**Which of the crystals of space group P3m1 has the wanted minimum optical phonon frequency: work so far**

Which of the 11 crystals of space group P3m1 reaches a minimum optical phonon frequency of 85.3 cm⁻¹, within 4.0 cm⁻¹? We answer this by calculating candidates one at a time with PBEsol in Quantum ESPRESSO. Earlier calculations already give the bulk modulus for every candidate. These values are collected here.

| candidate | bulk modulus (GPa) |
|---|---|
| AlNiCu | 153 |
| In3SbAsP | 52 |
| ZnCd2Te2Se | 47 |
| HfMoSi | 157 |
| MgCdHgTe3 | 40 |
| Sc2AlInN4 | 148 |
| ScAlInN3 | 213 |
| Al3As2P | 77 |
| TaNbN | 269 |
| Si5Sn | 79 |
| MgZn2CdO4 | 127 |

For crystals of space group P3m1, previous results suggest that the bulk modulus and the minimum optical phonon frequency tend to rise together: a higher bulk modulus mostly means a higher minimum optical phonon frequency. The search makes use of this.

We started with ScAlInN3, which gives 131.5 cm⁻¹. That is too high, so the next candidate should have a lower bulk modulus. We chose MgZn2CdO4, whose bulk modulus is 127 GPa, and it gives 45.9 cm⁻¹. A straight line through the last two results puts the target at a bulk modulus of about 167 GPa. Of the remaining candidates, HfMoSi (157 GPa) comes nearest, and it gives 127.2 cm⁻¹. A linear estimate from the two most recent results gives a bulk modulus of about 142 GPa. The nearest remaining crystal is Sc2AlInN4, with 148 GPa, and it gives 84.7 cm⁻¹. This crystal is the one we were looking for, so the search stops here.